At what pressure does the band gap of SrO (rock salt) reach 2.953 eV, to within 0.009 eV? We answer this with calculations using PBEsol in CP2K 2026.2. Only the settings 0, 4, 8, 12 and 16 GPa are open to calculation, and no values in between can be tried.

The first run, at 0 GPa, gives 3.137 eV.
An extreme setting was used first, and it produced a value above what we want. The search can only go one way from there. The next run, with 8 GPa, gives 3.067 eV.
The last step went the right way but not far enough, so we go on to 16 GPa. This gives 2.957 eV.
This meets the tolerance, and no further runs are needed.